Determination of the pressure at which Si7PbC8 (P3m1) attains a prescribed lattice parameter a

For Si7PbC8 (P3m1), the pressure is sought at which the lattice parameter a equals 3.0741 Å within a tolerance of 0.0030 Å. The calculations are done with LDA in VASP. The settings for which runs can be made are limited to 0, 4, 8, 12 and 16 GPa. Values between or beyond these cannot be calculated.

A first run is made at 12 GPa. It gives 3.0825 Å.

With the value too high, the choice of the next setting follows from physics: pressure usually shortens the lattice parameters. The run at 16 GPa gives 3.0661 Å.

The search ends without a setting that reaches 3.0741 Å within the tolerance. Between the neighbouring settings 12 GPa and 16 GPa the target is crossed, but neither result is close enough. Of the two, 16 GPa comes closest with 3.0661 Å. Interpolating linearly gives about 14.0 GPa.